## Finding the biaxial strain in the (100) plane that sets the density of ZrHf3O8 (P-4m2)

We wish to know the biaxial strain in the (100) plane at which the density of ZrHf3O8 (P-4m2) comes to 9.595 g/cm³, give or take 0.020 g/cm³. Calculations with PET-MAD-S 1.6, carried out in UPET, will settle the question. Only the settings -2, -1, 0, +1 and +2 % can be computed. Intermediate values are not available.

At 0 % the calculation gives 9.362 g/cm³. As the current value is too low and stretching a crystal usually lowers its density, the search moves to -1 %. This gives 9.478 g/cm³. From a linear estimate, about -2.0 % should hit the target. The closest available setting is -2 %, and its result is 9.599 g/cm³. The value is now close enough to 9.595 g/cm³, and no further runs are needed.